## Searching among crystals of space group I4/mmm that contain oxygen for a particular minimum direct gap

The task: find among 12 crystals of space group I4/mmm that contain oxygen one whose minimum direct gap is 1.680 eV, within 0.100 eV. I worked through the candidates one at a time with HSE06@PBE in GPAW. The geometries were relaxed beforehand, using r2SCAN.

Here is the mean atomic mass of each candidate, known in advance:

| candidate | mean atomic mass (u) |
|---|---|
| ZrHf2O6 | 60.47 |
| RbAgO | 69.78 |
| Sr4Sb2O | 87.14 |
| La2MgO4 | 52.30 |
| Sr4As2O | 73.76 |
| Ca2SiO4 | 24.61 |
| Ba2GeO4 | 58.76 |
| Sr2SnO4 | 51.14 |
| Ca4P2O | 34.04 |
| Sr4P2O | 61.20 |
| Ba2SnO4 | 65.34 |
| Sr4Bi2O | 112.06 |

For crystals of space group I4/mmm that contain oxygen, earlier results show a clear tendency: a higher mean atomic mass mostly comes with a smaller minimum direct gap. I let this guide the choice.

I started with Ca4P2O, which gives 2.524 eV. The result is above the target, so I picked Sr2SnO4, whose mean atomic mass is higher at 51.14 u. It gives 4.856 eV. With Sr2SnO4, the value went the wrong way despite the rule of thumb. Clearly the mean atomic mass is not the whole story, and the search continues. Since the value is too high, I chose Sr4Sb2O, with a mean atomic mass of 87.14 u, which is higher. The result is 1.818 eV. The value is too high, so the next candidate has a higher mean atomic mass: Sr4Bi2O, at 112.06 u, giving 1.706 eV. So this is the crystal the search was meant to find.